The target is an ionisation energy of 4.44 eV, within 0.20 eV. There are 11 films with (100) faces to choose from. Candidates are calculated one by one, using SCAN in VASP. The geometries were not relaxed in this step. They had been relaxed with PBE before.

Earlier calculations give the band gap of each candidate. The table lists them.

| candidate | crystal structure | film | band gap (eV) |
|---|---|---|---|
| GeO2(100) | rutile | 20.1 Å | 2.0 |
| In2SeS(100) | Pmn2_1 | 6.1 Å | 0.9 |
| ZrO2(100) | P4_2/mnm | 9.8 Å | 4.4 |
| LiBeAs(100) | P4/nmm | 5.6 Å | 0.7 |
| CsLiBr2(100) | P4/nmm | 15.7 Å | 4.9 |
| TiSnO4(100) | Cmmm | 10.0 Å | 1.3 |
| SiO2(100) | rutile | 16.9 Å | 5.3 |
| BaBrCl(100) | P4/nmm | 9.9 Å | 5.4 |
| GaIn4As5(100) | Imm2 | 8.6 Å | 1.0 |
| Na3HF2(100) | C2/m | 10.0 Å | 4.1 |
| CaMgH4(100) | P2_1/m | 17.3 Å | 2.9 |

For films with (100) faces, earlier results link two properties. When the band gap is larger, the ionisation energy is mostly higher. The search follows this trend.

The first calculation is for BaBrCl(100). It gives an ionisation energy of 7.08 eV. This lies above the target. A smaller band gap should help. GeO2(100) is taken next, with a band gap of 2.0 eV. The result is 8.72 eV. GeO2(100) shows the limits of the guide. Its result is further from the target. The band gap does not explain everything. The search goes on. Since the result is too high, the next candidate has a smaller band gap. It is LiBeAs(100), whose band gap is 0.7 eV. The calculation gives 4.45 eV. This crystal meets the target of 4.44 eV. The search is complete.